**Pressure as a control parameter for the minimum direct gap of Cd5SeS4 (R3m)**

At which pressure does the minimum direct gap of Cd5SeS4 (R3m) reach 0.857 eV, within 0.010 eV? This section answers the question with vdW-DF-C09 calculations in SIESTA. Calculations are available only at 0, 2, 4 and 6 GPa.

The first run, at 6 GPa, gives 1.003 eV.

A value that is too high at the extreme setting of the range leaves only one direction open. The search continued with 2 GPa and obtained 0.864 eV.

With this result inside the tolerance, the search is complete.